For Al5InAs6 (Cm), we search for the share of Al replaced by Zn that brings the maximum gap near the Fermi level to 1.315 eV, allowing a deviation of 0.010 eV. All runs use PBEsol in VASP. Only the following settings are available for runs: 0, 6.67, 10 and 20 %.

A first calculation at 20 % yields 1.145 eV. An initial calculation at the limit of the range gave a value below the target. Only settings in one direction are therefore left, and 10 % follows with 1.259 eV.

The linear estimate from the last two runs is about 5.1 %. The nearest setting we can use is 6.67 %, and it yields 1.315 eV. Since this is within the tolerance, the search is finished after three runs.